The aim is to identify which of 16 sulfur-doped crystals that contain nitrogen has a substitution energy of 2.52 eV, within 0.10 eV. The substitution energy is calculated for one candidate at a time with PBE in VASP.

The following values of distance to the site's neighbours were taken from earlier calculations on the candidates.

```
candidate  crystal structure                                                             defect  mean distance to neighbours (Å)
Ta6CN2                 P-31m                                          S-doped, cell of 27 atoms                             2.34
YAl3N4                  P3m1                                          S-doped, cell of 32 atoms                             2.29
B2PN                      Cm                                          S-doped, cell of 24 atoms                             1.94
YScGaN3                 P3m1  S-doped, −3% biaxial strain in the (0001) plane, cell of 24 atoms                             2.44
Ga3AsPN                 P3m1                                          S-doped, cell of 24 atoms                             2.44
Ga3AlN4                 P3m1                                          S-doped, cell of 32 atoms                             2.29
Zn3BN3                P4/mmm                                          S-doped, cell of 28 atoms                             2.39
SiGe3N4O2                 P1                                          S-doped, cell of 30 atoms                             2.29
Nb4N3                 I4/mmm                                          S-doped, cell of 35 atoms                             2.41
Al3AsN2                 Imm2                                          S-doped, cell of 30 atoms                             2.38
YSc5N6                  P2/m                                          S-doped, cell of 24 atoms                             2.45
YScAlN3                 P3m1                                          S-doped, cell of 24 atoms                             2.47
HfTi3CN3              P4/mmm                                          S-doped, cell of 32 atoms                             2.41
TaW2N3                 P-6m2                                          S-doped, cell of 24 atoms                             2.36
Sc5InN6                 P2/m                                          S-doped, cell of 24 atoms                             2.47
Ti3CN2                 P-3m1                                          S-doped, cell of 24 atoms                             2.35
```

For sulfur-doped crystals that contain nitrogen, earlier results indicate that the substitution energy is mostly lower where the distance to the site's neighbours is larger. The candidates are chosen on this basis.

1. Starting with S-doped Ta6CN2, a value of 2.87 eV was obtained.
2. To bring the value down, the search moved to a larger distance to the site's neighbours: S-doped Al3AsN2, with 2.38 Å, gave −1.18 eV.
3. A linear estimate from the last two points places the target near a distance to the site's neighbours of 2.34 Å. The closest remaining candidate is S-doped Ti3CN2, at 2.35 Å, which yielded 2.47 eV.

With this result inside the tolerance, the search among the crystals was concluded after three runs.